At which share of P replaced by Bi does the mean nearest-neighbour distance of SrSbP (P4/nmm) come to 2.89 Å, within 0.02 Å? We answer this with r2SCAN calculations in VASP. Runs are available at 0, 25, 50, 75 and 100 % and at no other setting.

We start at 50 % and obtain 2.82 Å. The first value falls below the target, and a single run leaves the direction open. A run at 75 % gives 2.90 Å. The result lies within the tolerance, which ends the search after two runs.